The aim is to find, among 8 crystals of space group R-3c, one with a band gap of 1.091 eV within 0.200 eV. Candidates are calculated one by one using rev-vdW-DF2 in Quantum ESPRESSO 7.5.

Earlier calculations give the following values of mean nearest-neighbour distance for the candidates.

```
candidate  mean nearest-neighbour distance (Å)
N                                        1.108
ScB2N3                                   1.558
B2O3                                     1.376
IrTe6Cl3                                 2.734
AlB2N3                                   1.522
B2SbN3                                   1.596
IrTe6I3                                  2.827
InB2N3                                   1.568
```

The choice of candidate is guided by earlier results for crystals of space group R-3c: in these, the mean nearest-neighbour distance and band gap mostly move in opposite directions, so a larger mean nearest-neighbour distance points to a smaller band gap. We begin with B2O3, which gives 4.644 eV. The result lies above the target. We therefore move to a larger mean nearest-neighbour distance and try IrTe6I3 (2.827 Å), which gives 0.778 eV. From the last two results, a linear estimate places the target at about 2.710 Å in mean nearest-neighbour distance. Among those left, IrTe6Cl3 is nearest, with 2.734 Å, and returns 0.965 eV. That matches the target within the tolerance, and the search stops.